So here's the problem: for Ta3NbC4 (Cmmm), what strain along [010] under uniaxial stress gives a mean nearest-neighbour distance of 2.19 Å, to within 0.01 Å? We'll work it out with PBE calculations in VASP. The set of possible runs is limited to -3, -2, -1 and 0 %.

At 0 %, the first calculation comes out at 2.23 Å.

The value so far is too high. We know that stretching a crystal usually moves its atoms apart, so the next setting should lie on the side that corrects this. That points to -2 %, which gives 2.19 Å.

Since this is within the tolerance of the target value, there is no need for another run.